## Finding a crystal with a given Debye temperature among crystals that contain nitrogen

Exercise: which of 17 crystals that contain nitrogen has a Debye temperature of 684.77 K, within 20.00 K? The Debye temperature is calculated with MACE-MPA-0 in MACE 0.3.16, one candidate at a time.

Earlier calculations give the volume per atom of each candidate. They are listed below.

```
candidate     structure  volume per atom (Å³)
Mg3Si2GeN6         P31m                  11.5
In5AsP3N            R3m                  24.9
ZrNb2WN4           P3m1                  11.1
Si3GeSn2N8           Cc                  13.0
ZrTiMo2N4          P3m1                  10.5
Al3P2N             Imm2                  16.7
Zr3N4             Fd-3m                  13.8
GaInN2             P3m1                  13.8
AlInSbN             R3m                  22.0
YAl3P3N              Cm                  19.8
Ga3In2N5           R-3m                  11.0
ZrHfTa2Nb2N6         Cm                  11.1
ZrHfTi2N4          P4mm                  10.9
InN           rock salt                  12.9
SrCa3Zn2N4         Amm2                  17.1
Ga3AlN4            R-3m                   9.4
SiGe3Sn4N8           P1                  16.5
```

Earlier results for crystals that contain nitrogen show that those with a larger volume per atom mostly have a lower Debye temperature. We use this to choose the next candidate. The first candidate is AlInSbN. Its Debye temperature comes out as 235.52 K. We are too low. A crystal with a smaller volume per atom should help. Ga3AlN4 has 9.4 Å³ and gives 681.92 K. The search ends here, since this crystal is the one we looked for.